Search across 12 crystals of the CsCl type. Target maximum atomic spin moment: 3.950 μB ± 0.100 μB. Each candidate is run with PBE in the unnamed code.

For each candidate, density of states near the Fermi level is already known from earlier calculations:

| candidate | DOS within 0.2 eV of the Fermi level (states/eV per atom) |
|---|---|
| RuMo | 1.9 |
| CoPd | 1.6 |
| MnPd | 0.5 |
| FePt | 1.3 |
| FeNi | 1.6 |
| TaCo | 0.7 |
| NiPd | 1.4 |
| FePd | 1.4 |
| MnPt | 0.6 |
| CoCu | 0.9 |
| MnNi | 0.8 |
| MnCo | 0.9 |

The choice follows a trend seen before in crystals of the CsCl type. A higher density of states near the Fermi level there mostly means a smaller maximum atomic spin moment.

1. First candidate: TaCo. Maximum atomic spin moment: 1.473 μB.
2. Result too low. Next candidate MnPd, density of states near the Fermi level 0.5 states/eV per atom, lower than before. Result 3.975 μB.

Target met. This crystal ends the search after two runs.